## Finding the share of Si replaced by Sn that gives TiSi3O8 (P3m1) a chosen band gap

The task is to find the share of Si replaced by Sn at which the band gap of TiSi3O8 (P3m1) reaches 3.756 eV, within 0.200 eV. Calculations with optB88-vdW in SIESTA answer it. Before these calculations, the structures had been relaxed with r2SCAN. Settings are fixed in advance. They are 0, 33.3, 66.7 and 100 %, and runs are possible at these only.

The first run is at 33.3 %. It gives 3.428 eV. That is too low. The direction is not yet known. A second run goes at 0 %. It gives 4.234 eV. The target, 3.756 eV, sits between two neighbouring settings. These are 0 % and 33.3 %. Each result is outside the tolerance. 33.3 % gives the nearer value, 3.428 eV. Interpolating between them gives roughly 20 %.